Selecting among crystals that contain hafnium by effective electron mass

Which of 15 crystals that contain hafnium has an effective electron mass of 0.572 mₑ, within 0.050 mₑ? The effective electron mass is calculated with r2SCAN in the unnamed plane-wave code, one candidate at a time. The crystal structures were relaxed beforehand with PBE.

The table lists the band gap of each candidate from earlier calculations.

| candidate | band gap (eV) |
|---|---|
| SrHfO3 (I4/mcm) | 4.6 |
| HfZn2SnO6 (R3) | 3.1 |
| ZrHfO4 (Pc) | 4.3 |
| Sr2ZrHfO6 (I4/m) | 4.4 |
| Hf3Ge3N8 (P-6) | 1.9 |
| HfSe2O6 (P2_1/c) | 4.7 |
| Sr2ZrHfO6 (P4/mmm) | 4.0 |
| BaHfAl2O6 (P4/mmm) | 2.5 |
| Hf3Si3N8 (Imm2) | 1.7 |
| ZrHf3O8 (P1) | 4.4 |
| HfO2 (P2_1/c) | 4.5 |
| HfSi5N8 (I-4) | 3.9 |
| Ba4ZrHfPb2O12 (P4/mmm) | 0.6 |
| Zr2HfSiO8 (Amm2) | 4.1 |
| HfGe5N8 (Pm) | 1.9 |

The choice among crystals that contain hafnium is guided by earlier results. Within crystals that contain hafnium, a larger band gap mostly comes with a larger effective electron mass.

1. The search starts with SrHfO3, which gives 0.645 mₑ.
2. The result exceeds the target. Sr2ZrHfO6 (I4/m), whose band gap is smaller at 4.4 eV, follows and gives 0.679 mₑ.
3. Contrary to the rule, Sr2ZrHfO6 (I4/m) leads away from the target. The band gap alone does not decide the outcome, and the search continues. With the value too high, the next candidate is Zr2HfSiO8, with a smaller band gap (4.1 eV). It yields 0.831 mₑ.
4. With Zr2HfSiO8, the result moves the wrong way despite the rule of thumb, so the band gap does not explain everything. The search proceeds. Since the value is above the target, HfZn2SnO6 is chosen for its smaller band gap of 3.1 eV. Its result is 0.304 mₑ.
5. By a straight line through the two latest results, the target lies near a band gap of 3.6 eV. The nearest remaining candidate is HfSi5N8, with 3.9 eV, which gives 0.447 mₑ.
6. With the value too low, the next candidate is Sr2ZrHfO6 (P4/mmm), with a larger band gap (4.0 eV). It yields 0.535 mₑ.

This crystal satisfies the target, and no further candidates are needed.